Searching among crystals that contain sulfur for a target band gap

For a set of 8 crystals that contain sulfur, the task is to find one with a band gap of 0.14 eV, within 0.03 eV. Candidates are calculated one by one with revPBE+D3(BJ) in GPAW. The calculations used crystal structures that had been relaxed beforehand with PBE+D3(BJ). Each candidate's mean atomic mass is known in advance and is given in the following table.

```
candidate           mean atomic mass (u)
Sn2TeS3 (P2_1/m)                   76.87
Sb4SeS5 (Cm)                       72.63
BiSbTe2S (R3m)                    123.60
In2SeS (P3m1)                      85.17
InS (R3m)                          73.44
Bi3Sb3Te6SeS2 (Cm)                126.73
BiSb3Te3S3 (Cm)                   105.32
GaInS2 (R3m)                       62.17
```

Earlier results for crystals that contain sulfur show that those with a higher mean atomic mass mostly have a smaller band gap. This was used to guide the choice of the next candidate.

InS is calculated first, with a result of 0.81 eV. Too high, so a crystal with a higher mean atomic mass is tried: BiSbTe2S, at 123.60 u, which gives 0.16 eV. This is within the tolerance, and the search ended after two runs with this crystal.